Exercise: searching crystals that contain rubidium for a wanted entropy at 298 K

We have 11 crystals that contain rubidium. We look for one with an entropy at 298 K of 34.91 J/(K·mol of atoms), within 0.90 J/(K·mol of atoms). Each candidate is calculated separately with PBEsol, using VASP 6.6.1.

The mean atomic mass of each candidate is already known. It is listed below.

```
candidate  structure  mean atomic mass (u)
Rb3KI4         Pm-3m                   100
CsRb2Cl3       P-3m1                    68
RbLiSe        P4/nmm                    57
Rb3As       P6_3/mmc                    83
RbAu3Se2       P-3m1                   139
RbO             Immm                    51
RbK3F4         Pm-3m                    35
RbI        rock salt                   106
RbAuTe      P6_3/mmc                   137
CsRbF2        P4/mmm                    64
RbBiS2          R-3m                    90
```

For crystals that contain rubidium, earlier results link the two properties: a higher mean atomic mass mostly comes with a higher entropy at 298 K. This tells us which candidate to try.

Start with RbI. Its entropy at 298 K is 59.12 J/(K·mol of atoms). The value exceeds the target. Next is RbO, with a lower mean atomic mass, namely 51 u. The calculation gives 35.53 J/(K·mol of atoms). This matches the target of 34.91 J/(K·mol of atoms), so this crystal is the answer.